One candidate at a time, the minimum direct gap of 11 crystals of space group Pm is calculated with revPBE in SIESTA 5.4.2 until one lies within 0.090 eV of 1.739 eV. All calculations start from structures previously relaxed with PBE.

The table below lists the mean atomic mass, already known, for each candidate.

```
candidate   mean atomic mass (u)
TaNbV2O10                     38
ZrHfTi2O8                     41
BaTiSO2                       50
ScAlGa2N4                     33
Si2GeSn3N8                    43
Si2GeN4                       26
KNaH2S2                       21
Al3InSb4                      85
KNaH2Se2                      37
KNaTe2H2                      53
Si3Ge3N8                      30
```

Among crystals of space group Pm, a higher mean atomic mass has mostly gone with a smaller minimum direct gap in earlier results. The choice of candidates follows this trend.

First in line is Al3InSb4, whose minimum direct gap is 0.774 eV.

This is too low, so a crystal with a lower mean atomic mass is next: BaTiSO2, with 50 u. It gives 1.754 eV.

Its value matches the target of 1.739 eV within the tolerance, so the search ends here.